The question is which of 8 crystals of four elements has a Young's modulus of 88.1 GPa, within 10.0 GPa. The Young's modulus is calculated for one candidate at a time with PET-OMAD-S in UPET. Earlier calculations give the volume per atom for every candidate, listed below.

```
candidate         volume per atom (Å³)
Ba2Mg4Sb3As (Cm)                30.306
YSc4Al2N7 (C2/m)                10.883
Tl2BiSbS4 (C2/m)                25.389
TiNbWSi6 (P2)                   13.791
Mg6Te3Se2S (Pm)                 28.762
Mg4TeSe2S (Amm2)                26.840
HfNbCN (P4/mmm)                 11.252
Cd4TeSe2S (C2/m)                22.898
```

In crystals of four elements, the volume per atom and Young's modulus have tended to move in opposite directions in earlier results: a larger volume per atom mostly means a lower Young's modulus. That guides the search.

First up is Tl2BiSbS4, and its Young's modulus is 56.7 GPa.

Too low, so the next choice is Cd4TeSe2S, whose volume per atom is smaller at 22.898 Å³. The result is 73.6 GPa.

This is too low. Going to a smaller volume per atom leads to TiNbWSi6, at 13.791 Å³, which gives 297.5 GPa.

To sum up the three runs: the results and the search rule point to a volume per atom somewhere between 13.791 Å³ and 22.898 Å³ for the crystal we want. Looking through the candidates not yet tried, none has a volume per atom in that interval. The best result so far remains 73.6 GPa, for Cd4TeSe2S.